# Selection of a crystal by density from crystals of space group P-3m1

To find which of 14 crystals of space group P-3m1 reaches a density of 7.06 g/cm³ to within 0.10 g/cm³, candidates were calculated in turn using rVV10 as implemented in the unnamed code.

The mean atomic mass of each candidate is already known and is listed in the following table.

```
candidate   mean atomic mass (u)
Pb2Bi2Te5                  163.4
WSn2S6                      68.2
Sc2Ge2O5                    35.0
Y2O3                        45.2
TaNb3S8                     59.7
Ga2CoS4                     46.7
PbSb4Te7                   132.3
Ga2Sn2Te5                  112.8
Bi2Se                      165.6
Zn2Al2Se5                   64.4
In2Ge2S5                    59.5
HfTiS4                      59.1
Ga2GeBi2S7                  71.2
In2Ge2Te5                  112.5
```

Earlier results for crystals of space group P-3m1 show that those with a higher mean atomic mass mostly have a higher density, and this trend guided the choice.

A calculation for Ga2GeBi2S7, the first candidate, yields 5.20 g/cm³.

The value being too low, the search turns to PbSb4Te7, which has a higher mean atomic mass (132.3 u). Its calculated value is 6.39 g/cm³.

As the value is below the target, Pb2Bi2Te5 is chosen next for its higher mean atomic mass of 163.4 u, and it gives 7.41 g/cm³.

The search ended without a match. Taken together, the results and the rule that guided the search place the sought crystal at a mean atomic mass between 132.3 u and 163.4 u, yet none of the remaining candidates falls within that interval. The closest value obtained was that of Pb2Bi2Te5, at 7.41 g/cm³.